# Finding a wanted transverse speed of sound among crystals of space group P6_3/mmc

Aim: among 11 crystals of space group P6_3/mmc, find one with a transverse speed of sound of 1.6 km/s, within 0.1 km/s. Candidates are calculated one by one with PBE in GPAW. Earlier calculations give the mean nearest-neighbour distance of each candidate:

| candidate | mean nearest-neighbour distance (Å) |
|---|---|
| Na3Sb | 3.13 |
| TiAs | 2.57 |
| BaAuBi | 3.16 |
| Ag | 2.92 |
| K3Bi | 3.62 |
| Li3Bi | 2.77 |
| Li3Sb | 2.71 |
| NaCuAs | 2.64 |
| BaAl2P2 | 2.63 |
| Na3P | 2.89 |
| Ca | 3.91 |

The choice is guided by earlier results for crystals of space group P6_3/mmc: a larger mean nearest-neighbour distance has mostly come with a lower transverse speed of sound.

Na3P comes first. Its transverse speed of sound is 2.9 km/s. The result is too high. Next comes K3Bi, whose mean nearest-neighbour distance is larger (3.62 Å). It gives 1.4 km/s. The result is too low. Next comes BaAuBi, whose mean nearest-neighbour distance is smaller (3.16 Å). It gives 1.5 km/s. With this result the search has found its crystal, after three runs.